Comparing selenium-doped crystals against a target change in volume per atom

The aim is to find, among 12 selenium-doped crystals, a crystal with a change in volume per atom of 1.8 % within 0.2 %. Candidates are calculated one after another with PBE in Quantum ESPRESSO.

Below, the distance to the site's neighbours of each candidate is given as found in earlier calculations.

\begin{tabular}{lrrr}
\hline
candidate & crystal structure & defect & mean distance to neighbours (Å) \\
\hline
In6AsP5 & P3m1 & Se-doped, cell of 36 atoms & 2.771 \\
YSc2In2N5 & Cm & Se-doped, cell of 30 atoms & 2.600 \\
ZrTiN & Cmmm & Se-doped, cell of 24 atoms & 2.442 \\
AsH4F & P6\_3mc & Se-doped, cell of 36 atoms & 1.495 \\
Ga3As2P & P3m1 & Se-doped, cell of 24 atoms & 2.611 \\
InN & wurtzite & Se-doped, cell of 36 atoms & 2.605 \\
Zr2Ge2PCl & P4mm & Se-doped, cell of 24 atoms & 2.846 \\
ZnS & wurtzite & Se-doped, cell of 36 atoms & 2.455 \\
Nb2WCN2 & P3m1 & Se-doped, cell of 24 atoms & 2.396 \\
RbI & rock salt & Se-doped, cell of 32 atoms & 3.660 \\
Zn3Sn2PbP6 & P-4m2 & Se-doped, cell of 24 atoms & 2.650 \\
ScAlN2 & R-3m & Se-doped, cell of 28 atoms & 2.451 \\
\hline
\end{tabular}

Among selenium-doped crystals, a larger distance to the site's neighbours mostly goes with a smaller change in volume per atom, according to earlier results. The search uses this to choose the next candidate. First in line is Se-doped RbI, with a calculated value of -0.8 %. The value falls short of the target, so the next choice is Se-doped Zr2Ge2PCl, whose distance to the site's neighbours is smaller at 2.846 Å. Its result is 1.2 %. A linear estimate based on the last two results points to a distance to the site's neighbours of about 2.602 Å, and Se-doped YSc2In2N5, the nearest remaining candidate at 2.600 Å, yields 4.9 %. Next comes Se-doped In6AsP5, whose distance to the site's neighbours of 2.771 Å is closest to the linear estimate of 2.806 Å. Its result is 1.7 %. The result is close enough to 1.8 %, so this crystal is the one the search was looking for.